Exercise: setting the change in volume per atom of Si2GeSnO8 (Cmmm) by changing the pressure

In this exercise, we look for the pressure at which Si2GeSnO8 (Cmmm) has a change in volume per atom of -4.684 %, to within 0.200 %. The calculations use rigid-ion Morse in LAMMPS 22 Jul 2025. The available runs cover 5, 10, 15 and 20 GPa, and no other settings.

Our first run is at 20 GPa. The result is -6.039 %.

With 15 GPa, the next run gives -4.709 %. This is the only direction left, because the first run used the last setting at one end of the range and its value was too low. This is within the tolerance, so the search ends here.